# Adjusting biaxial strain in the (0001) plane to reach a target strain normal to the plane in Cr4AlGaC2 (P-6m2)

Calculations at the PBE level in VASP are used here to find at which biaxial strain in the (0001) plane the strain normal to the plane of Cr4AlGaC2 (P-6m2) equals 0.3 %, within 0.1 %. For now, the runs are limited to the settings -1, -0.5, +0.5 and +1 %.

At +0.5 %, the first result is -0.3 %. Our value at this stage is too low, and a crystal that is stretched in a plane usually gets thinner across it. The next setting is therefore -0.5 %, with a result of 0.3 %. This lies within the tolerance, so the search ends here.